## Screening crystals of the Cu3Au type that contain platinum for a crystal with a given minimum optical phonon frequency

The task is to find, among 9 crystals of the Cu3Au type that contain platinum, one whose minimum optical phonon frequency is 141.7 cm⁻¹, within 2.0 cm⁻¹. Candidates are calculated one after another with PBEsol in GPAW 26.7.0. The candidates and their volume per atom, as found in earlier calculations, are these:

| candidate | volume per atom (Å³) |
|---|---|
| LuPt3 | 16.4 |
| Ag3Pt | 16.1 |
| Cu3Pt | 12.4 |
| MnPt3 | 14.6 |
| Fe3Pt | 12.5 |
| FePt3 | 14.4 |
| InPt3 | 15.9 |
| Au3Pt | 16.7 |
| TiPt3 | 14.8 |

Earlier results for crystals of the Cu3Au type that contain platinum show that those with a larger volume per atom mostly have a lower minimum optical phonon frequency. We use this to guide the choice.

The calculation for LuPt3, our first candidate, gives a minimum optical phonon frequency of 120.9 cm⁻¹. Because the result is too low, FePt3 is calculated next. Its volume per atom of 14.4 Å³ is smaller, and it yields 109.6 cm⁻¹. Contrary to the rule of thumb, FePt3 takes us further from the target. The volume per atom is clearly not the only factor, and we continue. Because the result is too low, Cu3Pt is calculated next. Its volume per atom of 12.4 Å³ is smaller, and it yields 141.8 cm⁻¹. This crystal meets the target, and the search ends after three runs.